We search 10 crystals that contain iridium for a formation energy of -0.26 eV/atom, within 0.05 eV/atom, using SevenNet-0 calculations in SevenNet, one candidate after another. The following table gives the mean atomic mass, which is known in advance for all candidates:

| candidate | structure | mean atomic mass (u) |
|---|---|---|
| IrO2 | Pa-3 | 74.74 |
| Li2IrReO6 | R3 | 48.83 |
| Co3Ir5Mo8 | Fmm2 | 119.09 |
| Al4Ni2IrRu | R-3m | 64.83 |
| Na4IrO4 | I4/m | 38.69 |
| HfNiIrSi2 | I-4m2 | 97.11 |
| AlCuIr | P3m1 | 94.25 |
| NiCu2Ir | Cm | 94.50 |
| Co3IrSi3Ge | Pm | 65.74 |
| HfNbIr2O8 | C2/m | 65.32 |

For crystals that contain iridium, the mean atomic mass and the formation energy mostly rise together in earlier results, with a higher mean atomic mass going with a higher formation energy. The choice below follows this.

We start with Al4Ni2IrRu. Its formation energy comes out as -0.79 eV/atom.

The result is too low, so the search moves to a higher mean atomic mass. For AlCuIr, with 94.25 u, the value is -0.29 eV/atom.

That is within the tolerance, so this crystal is the answer, found after two runs.